The question is which of 14 crystals of three elements has a volume per atom of 10.20 Å³, within 0.90 Å³. The volume per atom is calculated with PET-OMAD-S in UPET 0.3.1, one candidate at a time. For each candidate the mean atomic mass is already available:

| candidate | mean atomic mass (u) |
|---|---|
| Ru4Si3Pb (R3) | 87.0 |
| NaPbI3 (cubic perovskite) | 122.2 |
| MgSiAs2 (Pna2_1) | 50.6 |
| MgNi3B (Pm-3m) | 42.2 |
| InPt5P (P4/mmm) | 160.2 |
| GaAl3N4 (P-4m2) | 25.8 |
| In4AsN3 (Amm2) | 72.0 |
| Cd5Hg3Te8 (Pm) | 136.5 |
| WSeO6 (P4mm) | 44.9 |
| MgAuPd6 (P4/mmm) | 107.5 |
| NbMoS4 (Cmmm) | 52.8 |
| Ti2CN (Cmmm) | 30.4 |
| BaNaAs (P-6m2) | 78.4 |
| Ta2Pb3O8 (C2) | 85.5 |

A rule of thumb from earlier work on crystals of three elements: where the mean atomic mass is higher, the volume per atom is mostly larger. This guides the choice here.

For Ru4Si3Pb, the first one tried, the volume per atom is 14.41 Å³. That is too high, so the next candidate should have a lower mean atomic mass: In4AsN3, with 72.0 u. It gives 18.31 Å³. That goes against the rule of thumb: In4AsN3 is further from the target, so the mean atomic mass alone doesn't decide it. To bring the value down, the next candidate needs a lower mean atomic mass. That is MgNi3B, with 42.2 u, which gives 11.15 Å³. We are above the target, so I chose Ti2CN, which has a lower mean atomic mass (30.4 u). The calculation gives 9.56 Å³. So this crystal is the one, found after four runs.